## ZrC (rock salt): finding the share of Zr replaced by Hf that gives the wanted entropy at 298 K

Using PET-OMAD-S in UPET 0.3.1, I searched for the share of Zr replaced by Hf at which ZrC (rock salt) has an entropy at 298 K of 19.1 J/(K·mol of atoms), within 0.2 J/(K·mol of atoms). Settings other than 0, 25, 50, 75 and 100 % could not be run, so only those values are covered.

The first run, at 25 %, gives 18.1 J/(K·mol of atoms). To see which way to go from a value that is too low, a second run at 75 % is needed. It gives 19.9 J/(K·mol of atoms). Based on a straight line through the previous two runs, about 53 % should do it. Running at 50 %, the nearest option, gives 19.0 J/(K·mol of atoms). That is within tolerance of the target, so the search stops here.

Here are all the runs described above, in the order I made them:

```
share replaced (%),entropy at 298 K (J/(K·mol of atoms))
25,18.1
75,19.9
50,19.0
```